Among 9 crystals of three elements, we want one with a band gap of 0.665 eV, accepting a deviation of up to 0.060 eV. The candidates are run one by one with rev-vdW-DF2 in VASP 6.6.1.

Previous calculations supply the formation energy of each candidate. They are summarised in the following table.

| candidate | formation energy (eV/atom) |
|---|---|
| FeBN2 (P-6m2) | 0.013 |
| Sb2AsO2 (C2/m) | −0.838 |
| Ge2NF (Pmn2_1) | −0.708 |
| TiMo2S6 (P-31m) | −0.992 |
| WMo3S8 (P-6m2) | −1.022 |
| WSnS4 (Pmn2_1) | −0.535 |
| AlB2N3 (P6_3/mcm) | −1.123 |
| MoTeSe (R3m) | −0.445 |
| NiSb2F12 (P-1) | −2.201 |

We let earlier results guide the search. For crystals of three elements, those with a higher formation energy have mostly shown a smaller band gap.

A first run for AlB2N3 yields 2.989 eV. Too high. We therefore moved to a higher formation energy and took FeBN2, with 0.013 eV/atom. It yields 0.000 eV. Drawing a straight line through the last two results, we expect the target at a formation energy of roughly −0.240 eV/atom. MoTeSe, with −0.445 eV/atom, is the nearest remaining candidate and gives 0.660 eV. The target is reached by MoTeSe, at 0.660 eV. In total the search took three runs.